Searching films that contain selenium for a target ionisation energy

The aim is to find, among 9 films that contain selenium, one whose ionisation energy is 5.104 eV to within 0.030 eV. Each candidate is calculated in turn with r2SCAN+rVV10, using the unnamed plane-wave code. The geometries come from an earlier relaxation with r2SCAN.

For each candidate, the band gap from earlier calculations is as follows.

```
candidate             crystal structure    film  band gap (eV)
Cu2GeSe3(010)                        Cc  17.9 Å           0.25
MgZnSe2(10-10)                     R-3m   5.5 Å           1.29
Cd2Hg3Te3Se2(010)                    Cm   9.2 Å           1.16
GaInAg2Se4(100)                     I-4  15.0 Å           0.65
FeAsSe(100)                      P2_1/c  10.7 Å           0.27
CdHg2Te2Se(11-20)                  P3m1   4.6 Å           1.76
BeAg2SnSe4(100)                     I-4   8.8 Å           1.17
Zn2SeS(11-20)                      P3m1   9.7 Å           2.69
Zn2CdHg3Se3S3(10-10)               P31m  12.4 Å           1.30
```

For films that contain selenium, earlier calculations suggest that the band gap and the ionisation energy tend to rise together: a larger band gap mostly means a higher ionisation energy. That guides which candidate to try. To start, we calculate GaInAg2Se4(100) and get 5.902 eV. Being too high, this points towards a smaller band gap. The candidate Cu2GeSe3(010), with a band gap of 0.25 eV, gives 4.926 eV. The linear estimate from the last two results is a band gap of about 0.32 eV. We take FeAsSe(100), at 0.27 eV the nearest one left, and get 5.113 eV. So this is the one, and no further candidates need checking.